Search for a target ionisation energy among films with (11-20) faces

Among 16 films with (11-20) faces, we searched for one with an ionisation energy of 5.22 eV to within 0.06 eV. Each candidate was calculated in turn with PBEsol as implemented in VASP.

The table below lists the mean nearest-neighbour distance of each candidate, taken from earlier calculations.

```
candidate           crystal structure   film  mean nearest-neighbour distance (Å)
MgHgTe2(11-20)                    R3m  6.9 Å                                2.759
Zr2HfS6(11-20)                  P-3m1  9.4 Å                                2.484
Al2CO(11-20)                      R3m  9.7 Å                                1.876
GaIn2P3(11-20)                   P3m1  4.1 Å                                2.389
GaInAsN(11-20)                   P3m1  3.7 Å                                2.030
AlGaHgO4(11-20)                   R3m  4.7 Å                                1.832
MgZnCdO3(11-20)                  P3m1  5.0 Å                                1.932
Y2CoAgSb2(11-20)                  R3m  4.6 Å                                2.589
Zn3Cd2Se2S3(11-20)                R3m  8.0 Å                                2.342
HfTeO(11-20)                     P3m1  3.5 Å                                2.200
MnZnTe2(11-20)                    R3m  6.5 Å                                2.610
Al2Ga3P5(11-20)                   R3m  7.7 Å                                2.332
In2SbP(11-20)                     R3m  6.5 Å                                2.609
Al3AsP2(11-20)                   P3m1  3.9 Å                                2.317
Ga3As2N(11-20)                   P3m1  3.7 Å                                2.128
GaInAs2(11-20)                   P3m1  6.2 Å                                2.488
```

Earlier results for films with (11-20) faces show that those with a larger mean nearest-neighbour distance mostly have a lower ionisation energy. This trend guides the choice of candidates.

We started with GaInAsN(11-20), which gave 5.36 eV. The last result exceeded the target. We therefore moved to a larger mean nearest-neighbour distance and calculated Ga3As2N(11-20) (2.128 Å), obtaining 5.55 eV. Contrary to the rule of thumb, Ga3As2N(11-20) moved the result away from the target. Factors other than the mean nearest-neighbour distance must also play a part. To lower the result, the next candidate needed a larger mean nearest-neighbour distance. HfTeO(11-20), with 2.200 Å, gave 5.95 eV. The value for HfTeO(11-20) moved away from the target, which the rule of thumb did not predict. Other factors besides the mean nearest-neighbour distance are involved. Since the value was above the target, we chose a crystal with a larger mean nearest-neighbour distance. The choice was GaInAs2(11-20), at 2.488 Å, which gave 5.25 eV. It is therefore the crystal that was looked for. The search required four runs.